The question was which biaxial strain in the (0001) plane brings the in-plane stress of SiGe3 (P3m1) to 1.523 GPa, give or take 0.300 GPa. I answered it with r2SCAN runs in the unnamed plane-wave code. The calculations can only be done at -1.5, -0.75, +0.75 and +1.5 %, so those are the values to pick from.

The first run, at +1.5 %, gave 2.801 GPa. So far the value is too high. Since more stretching needs more tensile stress, the next setting should be +0.75 %. It gives 1.450 GPa. This lies within the tolerance of the target. The search took two runs.